We want to find the biaxial strain in the (001) plane at which the volume per atom of W2MoSi4Ge2 (C2) reaches 13.0 Å³, within 0.1 Å³. We answer this with calculations using LDA in VASP 6.6.1. The runs are limited to -3.6, -2.4, -1.2 and 0 %.

At 0 %, the first run gives 13.7 Å³. It is known that stretching a crystal usually gives it more volume. The current value is too high, so the next setting was −1.2 %. This run gave 13.5 Å³. A linear estimate from the last two runs gives about −4.2 %. The closest setting we have is −3.6 %. The run there gives 13.1 Å³. This result is within the tolerance. The search took three runs in total.